Using PBE in VASP 6.6.1, we look for a crystal with a minimum optical phonon frequency of 202.06 cm⁻¹, within 5.00 cm⁻¹, among 9 crystals of space group I4/mmm. The candidates are calculated one by one.

From earlier calculations we already know the volume per atom of every candidate. Here they are:

```
candidate  volume per atom (Å³)
BeAu2                      14.6
NiCu2                      11.5
HfH2                        8.7
Zr2HfN3                    12.0
TaAl2Ni                    14.9
Zr2Cd                      22.4
PdIr2                      14.8
CaPd2P2                    17.0
Ni2W                       12.5
```

To choose the next candidate, we use a trend seen in earlier results for crystals of space group I4/mmm: those with a larger volume per atom mostly have a lower minimum optical phonon frequency.

For CaPd2P2, our first candidate, the calculation gives 70.92 cm⁻¹.

That is too low, so the next candidate should have a smaller volume per atom: PdIr2, with 14.8 Å³. It gives 118.45 cm⁻¹.

A straight line through the last two results puts the target at a volume per atom of about 10.9 Å³. Of the remaining candidates, NiCu2 (11.5 Å³) comes nearest, and it gives 154.61 cm⁻¹.

The value is too low, so we choose HfH2, which has a smaller volume per atom of 8.7 Å³. The calculation gives 1032.99 cm⁻¹.

The search ends here without a hit. The rule that guided it, combined with what we computed, points to a volume per atom somewhere from 8.7 Å³ to 11.5 Å³. There is no untried candidate in that interval, so we stop. For the record, the closest result was the one for NiCu2, at 154.61 cm⁻¹.